This section reports on a search for the strain along [11-20] under uniaxial stress at which PtSeS (P3m1) attains a transverse strain of 0.523 %, with a tolerance of 0.050 %. All runs use r2SCAN+D3(BJ) in VASP 6.6.1. Only the settings -1, -0.5, +0.5 and +1 % are open to calculation in the present work.

The initial run was made at -0.5 % and produced 0.275 %. The value obtained so far is too low. Since a crystal that is stretched in one direction usually shrinks across it, the next run was made at -1 %, which gives 0.542 %. This lies within the tolerance of the target, and the search is concluded after two runs. An interpolation between the runs indicates that a value of exactly 0.523 % corresponds to roughly -0.964 %.